Finding the biaxial strain in the (001) plane at which GaCuTeSe (I2_12_12_1) reaches a target mean nearest-neighbour distance

For GaCuTeSe (I2_12_12_1), we searched for the biaxial strain in the (001) plane yielding a mean nearest-neighbour distance of 2.449 Å within 0.001 Å, with each run calculated at the LDA level in the unnamed plane-wave code. Runs can be carried out only at 0, +1, +2 and +3 %, with no intermediate settings.

The first run, at 0 %, gives 2.424 Å.

So far the value is too low. It is known that stretching a crystal usually moves its atoms apart, and the search therefore continues with +2 %, for which we obtain 2.441 Å.

According to a linear estimate from the last two runs, the target is reached at about +2.9 %. At +3 %, the closest available setting, we find 2.450 Å.

With this result inside the tolerance, the search stops, having taken three runs in total.